Calculations with RPBE in VASP 6.6.1 are used to find the strain along [110] under uniaxial stress at which the uniaxial stress of Al (fcc) comes to 0.957 GPa, within 0.100 GPa. Runs are possible at -1, -0.5, +0.5 and +1 %, and not at any setting in between.

The first run, at +1 %, gives 1.173 GPa. Here the value is too high, and more stretching needs more tensile stress. This points to +0.5 % as the next setting, which yields 0.617 GPa. Neither of the adjacent settings +0.5 % and +1 % gives a result within the tolerance, although the target of 0.957 GPa lies between them. The nearer one is +1 %, with 1.173 GPa. If the result varied linearly between them, the target would be reached at about +0.81 %.